We seek the strain along [001] under uniaxial stress at which the lattice thermal conductivity at 300 K of MgF2 (rutile) comes to 22.34 W/(m K), within 0.20 W/(m K). Each run is a calculation with PET-MAD-S 1.6 in UPET. Only the settings -2, -1, 0, +1 and +2 % can be computed.

A first calculation at -2 % gives 24.21 W/(m K). With the first run at the edge of the range and its value too high, one side of the range is closed. The next run is at -1 %. Its value is 23.33 W/(m K).

The last two runs define a straight line. It meets the target at roughly +0.1 %, so the next run is at 0 %. The value is 22.34 W/(m K). The result falls within the tolerance around the target. The search is complete after three runs.

The table below lists all runs described above in the order in which they were made.

\begin{tabular}{lr}
\hline
strain (\%) & lattice thermal conductivity at 300 K (W/(m K)) \\
\hline
-2 & 24.21 \\
-1 & 23.33 \\
0 & 22.34 \\
\hline
\end{tabular}